For BeTe (wurtzite), we search for the share of Te replaced by Bi that gives a distance to the site's neighbours of 2.47 Å within 0.01 Å, calculating each setting with PBEsol in GPAW. Keep in mind that calculations are available only at 0, 5.56, 12.5 and 25 %, so the answer has to be one of these settings.

At 0 %, the first calculation yields 2.43 Å.

A value that is too low at an extreme setting leaves only one direction open. Accordingly, 12.5 % was examined next, and it gave 2.49 Å.

Fitting a straight line to the last two results suggests 8.3 %. Rounding to the nearest available setting, we run 5.56 % and get 2.47 Å.

That is within the tolerance, which ends the search after three runs.